Adjusting the pressure to set the band gap of Sr2MgWO6 (I4/m)

Calculations at the PBE level in SIESTA were used to locate the pressure at which Sr2MgWO6 (I4/m) attains a band gap of 2.98 eV, to within 0.01 eV. Runs can be carried out only at 0, 5, 10 and 20 GPa, with no intermediate settings.

The first run, at 10 GPa, gives 3.04 eV.

With the value above the target and only one point available, we added a run at 20 GPa, which yields 3.14 eV.

A straight line through the last two runs reaches the target at about 4.0 GPa. The nearest available setting is 5 GPa, which gives 2.99 eV.

The value is within the tolerance, which ends the search.